We search 11 crystals that contain titanium for a band gap of 1.74 eV, allowing a deviation of 0.08 eV. The calculations, one candidate at a time, use LDA+U in SIESTA. The crystal structures used here had been relaxed beforehand with PBE. To guide the choice, the table below lists the mean atomic mass of each candidate, which is already known.

```
candidate           mean atomic mass (u)
SrCaTi2O6 (P4/mmm)                 31.94
TiSi2O6 (C2)                       22.23
HfTiSi2N4O2 (P1)                   37.06
ZrHfTi2O8 (C222)                   41.12
Ba2ZrTiO6 (Amm2)                   50.97
K2TiWO6 (R3m)                      40.59
MgTiO3 (R-3)                       24.03
TiSnPb2O6 (P4/mmm)                 67.70
TiO2 (Pbca)                        26.62
HfTiNi2O6 (R3)                     43.97
TiAg2WO6 (R3)                      54.34
```

We can guide the search with a trend seen in earlier results for crystals that contain titanium: where the mean atomic mass is higher, the band gap is mostly smaller.

1. We start with HfTiSi2N4O2, whose band gap comes out as 2.55 eV.
2. Since we are above the target, the next candidate should have a higher mean atomic mass. We choose Ba2ZrTiO6, whose mean atomic mass is 50.97 u, and get 2.88 eV.
3. The result for Ba2ZrTiO6 moved away from the target, against the rule of thumb, so the mean atomic mass is not all that counts. We continue the search. Because the value is above the target, we look for a higher mean atomic mass and take TiSnPb2O6 (67.70 u). Its result is 1.80 eV.

The search among the crystals is complete, since this one meets the target of 1.74 eV.